## Finding the strain along [11-20] under uniaxial stress at which GaBP2 (R3m) reaches a wanted Debye temperature

Here I determine the strain along [11-20] under uniaxial stress at which GaBP2 (R3m) reaches a Debye temperature of 583.9 K, within 1.0 K, by calculation with PBEsol in Quantum ESPRESSO. Runs are only possible at 0, +1.5, +3 and +4.5 %.

A first run at 0 % yields 607.1 K. Starting from the extreme setting gave a value that is too high, so I move inward to +3 %. The result is 596.7 K. The last step went the right way but not far enough, so I go on to +4.5 %. It gives 584.1 K. This satisfies the tolerance, so no further run is needed.